The biaxial strain in the (001) plane is adjusted until the in-plane stress of Ag3As (Pmm2) lies within 0.200 GPa of −2.148 GPa. Each run uses optB86b-vdW as implemented in VASP 6.6.1. Only the settings -2, -1, +1 and +2 % are accessible in the calculations.

Starting at −1 %, the calculation returns −0.987 GPa. The last result was too high. The correction follows from the fact that more stretching needs more tensile stress. The next run was made at −2 %. This gave −2.029 GPa. With this result, the target of −2.148 GPa is met within the tolerance. The search is complete.